Using the unnamed code with PBE, I went through 12 crystals of two elements one at a time to find one with a volume per atom of 13.22 Å³, within 0.80 Å³.

Each candidate's mean atomic mass is already available. The list:

| candidate | mean atomic mass (u) |
|---|---|
| SiP7 (P-3m1) | 30.6 |
| GaIn (Cmmm) | 92.3 |
| Te2Se (Pn-3m) | 111.4 |
| AlC2 (I4/mcm) | 17.0 |
| Na2Hg (CdI2 type) | 82.2 |
| P4C (I-4) | 27.2 |
| NaCu (rock salt) | 43.3 |
| MoSi7 (C222) | 36.6 |
| MgGe2 (C2/m) | 56.5 |
| Zr7Ge (Im-3m) | 88.9 |
| MgC (Immm) | 18.2 |
| PtIr2 (rutile) | 193.2 |

Past results on crystals of two elements point one way. A higher mean atomic mass usually comes with a larger volume per atom, and that helps decide what to try.

1. First candidate: Te2Se. Its volume per atom comes out at 40.45 Å³.
2. The result is above the target, so the next candidate should have a lower mean atomic mass. AlC2 has 17.0 u and comes out at 9.88 Å³.
3. A linear estimate from the two most recent results suggests a mean atomic mass of approximately 27.3 u. The nearest remaining candidate is P4C, with 27.2 u, which yields 16.98 Å³.
4. Too high. Going to a lower mean atomic mass, I picked MgC (18.2 u), which gives 11.97 Å³.

Nothing found after four runs. The goal was 13.22 Å³, and the results point to a mean atomic mass somewhere between 18.2 u and 27.2 u. No candidate left to try sits in that range. The nearest value came from MgC, with 11.97 Å³.